The task is to find the biaxial strain in the (100) plane at which the minimum direct gap of GeS (Pnma) reaches 1.3 eV, within 0.1 eV. Each run is a GLLB-SC calculation in GPAW 26.7.0. A prior relaxation with rev-vdW-DF2 provided the crystal structures for these calculations. Calculations can be performed at -2.4, -1.2, 0, +1.2 and +2.4 % only.

The initial run is made at 0 % and gives 2.0 eV. The result lies above the target. To find the direction, a second run at -1.2 % is needed, and it gives 1.7 eV. A straight line through the last two runs reaches the target at about -2.8 %. The nearest available setting is -2.4 %, which gives 1.3 eV. That lies within the tolerance, which ends the search.

For reference, the runs described above appear below in the order of execution.

| strain (%) | minimum direct gap (eV) |
|---|---|
| 0 | 2.0 |
| -1.2 | 1.7 |
| -2.4 | 1.3 |